## Biaxial strain in the (0001) plane and the mean nearest-neighbour distance of Ti4C3N (R-3m)

The task is to find the biaxial strain in the (0001) plane at which the mean nearest-neighbour distance of Ti4C3N (R-3m) reaches 2.1324 Å, within 0.0020 Å. CHGNet 0.3.0 calculations in the chgnet package provide the answer. We can run calculations only at -2.4, -1.2, 0, +1.2 and +2.4 %.

The search begins at 0 %, which gives 2.1480 Å. The current result is too high, and stretching a crystal usually moves its atoms apart. The search therefore tries -1.2 % next and obtains 2.1412 Å.

The linear estimate from the last two runs puts the target near -2.8 %. We run the closest setting, -2.4 %, and get 2.1314 Å. The target is met at -2.4 %, where the value is 2.1314 Å. The search uses three runs.